# Matching a required minimum direct gap within a set of crystals that contain lead

Which of 12 crystals that contain lead reaches a minimum direct gap of 1.349 eV, within 0.100 eV, is settled by calculation. With GLLB-SC in GPAW, the candidates are treated one at a time. Before these calculations were made, the structures were relaxed with rev-vdW-DF2, a different method. What we know in advance is the mean atomic mass of each candidate, shown in the table below.

<table>
<tr><th>candidate</th><th>mean atomic mass (u)</th></tr>
<tr><td>HgPbSe2 (R3m)</td><td>141</td></tr>
<tr><td>CdPb5S6 (Cmm2)</td><td>112</td></tr>
<tr><td>Pb4TeSe2S (Pmm2)</td><td>143</td></tr>
<tr><td>PbTiO3 (P4mm)</td><td>61</td></tr>
<tr><td>SrPbAsI (R3m)</td><td>124</td></tr>
<tr><td>MgPb3O4 (I4mm)</td><td>89</td></tr>
<tr><td>HgPbS2 (R3m)</td><td>118</td></tr>
<tr><td>ZnPbSe2 (P3m1)</td><td>108</td></tr>
<tr><td>PbZrO3 (P4mm)</td><td>69</td></tr>
<tr><td>Pb3P2O8 (R-3m)</td><td>62</td></tr>
<tr><td>PbIBr (R3m)</td><td>138</td></tr>
<tr><td>Sn3PbO4 (Cm)</td><td>78</td></tr>
</table>

The choice is guided by what earlier results show for crystals that contain lead: a higher mean atomic mass usually comes with a smaller minimum direct gap.

1. We begin with Sn3PbO4 and obtain 2.667 eV.
2. Since the value is too high, the next candidate is ZnPbSe2, with a higher mean atomic mass of 108 u. Its result is 1.555 eV.
3. A linear estimate from the last two results places the target near a mean atomic mass of 114 u. The closest candidate left is CdPb5S6, with 112 u. It yields 1.321 eV.

CdPb5S6 meets the target with 1.321 eV, after three runs.